Searching crystals of three elements for a given effective hole mass

Which of 10 crystals of three elements has an effective hole mass of 0.218 mₑ, within 0.050 mₑ? The effective hole mass is calculated for one candidate at a time with SCAN in VASP. The calculations start from structures relaxed with another method, PBEsol. Previous calculations supply the band gap for all candidates. They are listed below.

| candidate | band gap (eV) |
|---|---|
| Na3LiBr4 (Pm-3m) | 5.122 |
| MgZn3Se4 (Cm) | 2.058 |
| KAgTe (P4/nmm) | 1.150 |
| Ga2CdTe4 (I-4) | 1.372 |
| InAlSb2 (Pmn2_1) | 0.630 |
| Lu2MgO4 (I4/mmm) | 3.805 |
| Cd4TeSe3 (P-43m) | 0.844 |
| ScGaN2 (R-3m) | 1.227 |
| ScAl5N6 (P3m1) | 3.428 |
| ZrSiC2 (R3m) | 1.266 |

The choice is guided by a trend seen in earlier results for crystals of three elements. In these, the effective hole mass is mostly larger where the band gap is larger.

A first calculation for ScAl5N6 gives an effective hole mass of 1.469 mₑ.

Too high a result points to a crystal with a smaller band gap. The choice is InAlSb2, with 0.630 eV. It yields 0.114 mₑ.

A linear estimate gives a band gap of about 0.845 eV for the target. Of the candidates left, Cd4TeSe3 lies closest, at 0.844 eV. It gives 0.195 mₑ.

The result falls within the tolerance around the target. This crystal is therefore the one looked for, found after three runs.